For ZnBeS2 (P3m1), the biaxial strain in the (0001) plane is to be found at which the density equals 3.396 g/cm³ within 0.020 g/cm³. Runs are made with MACE-MPA-0 in MACE 0.3.16. Runs are limited to the following settings: -3, -1.5, 0, +1.5 and +3 %.

The first run, at 0 %, gives 3.316 g/cm³. A value that is too low has been obtained up to this point. Given that stretching a crystal usually lowers its density, the next run is made at -3 %. The result is 3.472 g/cm³.

On a straight line through the last two results the target lies near -1.5 %. This is approximated by -1.5 %, which gives 3.393 g/cm³. The tolerance is met, and no further runs are needed. In all, three runs were made.